The aim is to find the thickness of a hydrogen-capped film with (11-20) faces at which the electron affinity of Si3Sn (R3m) reaches 3.516 eV, within 0.010 eV. Calculations with PBE in GPAW answer this. The calculations are available only at the following settings: 6.1, 8.1, 10.2 and 12.2 Å.

The initial setting is 12.2 Å. It gives 3.633 eV. The first run was made at an extreme setting. Its result was too high. This left only the settings on one side as candidates. The next choice was 8.1 Å, which gave 3.511 eV. This value is within the tolerance. The search ends after two runs.